Objective: an electron affinity of 2.875 eV ± 0.070 eV among 9 films that contain aluminium. Method: LDA in VASP, one candidate per run. The candidates and their mean nearest-neighbour distances, as obtained in earlier calculations, are listed here.

```
candidate           crystal structure                    film  mean nearest-neighbour distance (Å)
AlInAsP(11-20)                    R3m                   6.1 Å                                 2.40
AlGaO3(100)                      C2/m                   5.8 Å                                 1.83
GaAlSb2(11-20)                    R3m                   8.6 Å                                 2.63
AlIn2As2P(010)                     Cm                   8.2 Å                                 2.43
AlGaInAs3(11-20)                    –  8 Å, As at the surface                                 2.45
ScAlCu2O4(11-20)                P-3m1                   6.0 Å                                 1.82
YAlO3(11-20)                     P3m1                   5.0 Å                                 1.83
Al5InSb6(10-10)                  P31m                   6.5 Å                                 2.65
Al2Ga2InAs5(11-20)                R3m                   8.1 Å                                 2.44
```

The choice of candidates follows a trend seen earlier for films that contain aluminium. Where the mean nearest-neighbour distance is larger, the electron affinity is mostly larger as well.

First candidate: Al2Ga2InAs5(11-20). Calculated electron affinity: 4.329 eV. Since the result is above target, ScAlCu2O4(11-20) is chosen for its smaller mean nearest-neighbour distance of 1.82 Å. It gives 2.860 eV. The value agrees with 2.875 eV within tolerance, which identifies this crystal as the one being searched for.